## Search among crystals of space group I-4 for a target minimum direct gap

Using mBJ in VASP, we searched among 11 crystals of space group I-4 for one whose minimum direct gap is 3.1 eV, allowing a deviation of 0.2 eV, and calculated the candidates one by one. Structural relaxation had already been carried out with PBEsol before these values were calculated.

The table below gives the mean atomic mass of each candidate, which was known before the search began.

| candidate | mean atomic mass (u) |
|---|---|
| InCdSbS4 | 68.18 |
| AlNO4 | 17.50 |
| NaAuRe2O8 | 60.03 |
| ZrHfGe2O8 | 45.25 |
| AlGa4As5 | 68.05 |
| MgCdSn2P4 | 62.25 |
| SnPbS4 | 75.69 |
| LiGeBO4 | 22.05 |
| Zn4SiGeO8 | 35.02 |
| Al2GaInN4 | 36.82 |
| MgCu2SiTe4 | 86.24 |

For crystals of space group I-4, previous results indicate that the minimum direct gap tends to be smaller where the mean atomic mass is higher, and the choice of the next candidate followed this trend.

We began with NaAuRe2O8 and obtained a minimum direct gap of 1.8 eV. With the value below the target, we moved to Al2GaInN4, whose mean atomic mass of 36.82 u is lower, and found 3.1 eV. This is the crystal that was sought, so the search ended here after two runs.